For GeSe (single layer), the strain along a shortest lattice vector under uniaxial stress that gives an electron affinity of 3.48 eV within 0.01 eV is determined with PBEsol, using VASP. Runs are restricted to 0, +0.75, +1.5 and +2.25 %.

The first run, at 0 %, gives 3.42 eV.

The first run was made at one end of the available settings, and its value was too low. Only settings on one side remain, so +0.75 % was run next. It gave 3.48 eV. The result is close enough to 3.48 eV, so the search is ended. In total, two runs were made.